Using VASP 6.6.1 and PBE, we look for the biaxial strain in the (001) plane at which the calculated minimum direct gap of HfTiO4 (I-4m2) equals 2.40 eV, allowing a deviation of 0.01 eV. For this task, the runs have been set up at -0.75, 0, +0.75 and +1.5 % and at no other settings.

We begin with a run at 0 %, which gives 2.47 eV. That is above the target, but one point is not enough to know in which direction to move. A second run at +1.5 % gives 2.40 eV. This result is within the tolerance, which completes the search.